The question here is which of 9 crystals of four elements has a band gap of 2.58 eV, within 0.10 eV, with the band gap calculated for one candidate at a time at the LDA level in ABINIT. The geometries entering these calculations stem from an earlier relaxation with PBE.

The table below gives the mean atomic mass of each candidate, which is known beforehand.

```
candidate          mean atomic mass (u)
LiYSeO (P3m1)                     47.70
TaNb2VC4 (R3m)                    58.22
YSc2AlN4 (I-4m2)                  32.73
Li2ZrMoO6 (R3)                    29.70
Ca2ZrTiO6 (Fm-3m)                 31.52
Mg2GeSnO6 (R3)                    33.59
GaInSbP (P3m1)                    84.32
NaLiTa2O4 (P-3m1)                 56.98
Ca2SbPO6 (Fm-3m)                  32.89
```

The choice of candidates was guided by earlier results for crystals of four elements, in which a higher mean atomic mass is mostly accompanied by a smaller band gap.

Beginning with Ca2SbPO6, one obtains a band gap of 2.03 eV. As the result falls short of the target, the search turns to a crystal with a lower mean atomic mass, namely Li2ZrMoO6 (29.70 u), and obtains 2.60 eV. This crystal is therefore the one that was sought, and the search ended there.